## Looking among films that contain lead for one with the wanted electron affinity

We want to find, among 8 films that contain lead, one with an electron affinity of 3.26 eV, give or take 0.03 eV. I calculate the electron affinity with PBEsol in GPAW with local orbitals for one candidate after the other.

The table below lists the band gap for each candidate, taken from earlier calculations.

| candidate | crystal structure | film | band gap (eV) |
|---|---|---|---|
| SnPbTe2(110) | – | 10 Å, Sn at the surface | 0.3 |
| Pb2SeS(11-20) | R-3m | 8.5 Å | 1.1 |
| Pb6SeS5(10-10) | P-3m1 | 3.6 Å | 0.8 |
| Pb6Te3Se2S(010) | C2/m | 19.9 Å | 0.4 |
| Ge2SnPb3Te6(110) | – | 10 Å, Ge at the surface | 0.4 |
| Sn2PbO3(010) | P2_1/m | 3.9 Å | 1.6 |
| PbSe(001) | rock salt | 12.3 Å | 0.9 |
| Pb3SeS2(010) | Immm | 12.0 Å | 1.1 |

Earlier results for films that contain lead show that those with a larger band gap mostly have a smaller electron affinity, so I used that to guide the choice.

The first candidate was Pb3SeS2(010), with an electron affinity of 3.33 eV.

Too high, so the search moved to a larger band gap. The next candidate, Sn2PbO3(010) with 1.6 eV, gave 3.28 eV.

Since that is close enough to 3.26 eV, this crystal is the one the search was meant to find, and the search ends after two runs.